Search for the strain along [010] under uniaxial stress that brings the transverse strain of MnFeNi (Cm) to 0.49 %, within 0.05 %, using SevenNet-0 calculations in SevenNet. Only -1.5, -0.75, +0.75 and +1.5 % can be run, and nothing else is available.

At +0.75 % the result is -0.25 %. The result is too low, and a crystal that is stretched in one direction usually shrinks across it. Moved to -1.5 % accordingly, which gives 0.50 %. That meets the target of 0.49 % within tolerance. No further runs needed.